The mean nearest-neighbour distance of AlGaTe2 (single layer) should come to 2.58 Å, within 0.01 Å. I searched for the share of Ga replaced by In that does this, using PET-OMat-S+D3(BJ) in UPET 0.3.1. We can only run it at 0, 33.3, 66.7 and 100 %.

I started at 33.3 %. That gave 2.61 Å. The value was too high. With one point I didn't know the direction, so I tried 100 %. That gave 2.71 Å. A straight line through the two latest results hits the target near 13 %. The nearest setting is 0 %, and there the result was 2.58 Å. This lies within the tolerance of the target. The search took three runs.